For NbAlPb2O6 (P4/mmm), the biaxial strain in the (001) plane is to be found at which the maximum zone-centre phonon frequency without LO shift equals 667.56 cm⁻¹ within 3.00 cm⁻¹. Runs are made with PBE in Quantum ESPRESSO. No settings other than -1, 0, +1 and +2 % are available for runs.

The initial run is carried out at 0 % and gives 686.04 cm⁻¹.

This is too high. Since one run does not show which direction to take, a second run is made at +2 %, giving 723.51 cm⁻¹.

A linear estimate from the last two results places the target near -1.0 %. The closest setting available is -1 %, which yields 666.42 cm⁻¹.

The target of 667.56 cm⁻¹ is thus reached within the tolerance, and the search ends here.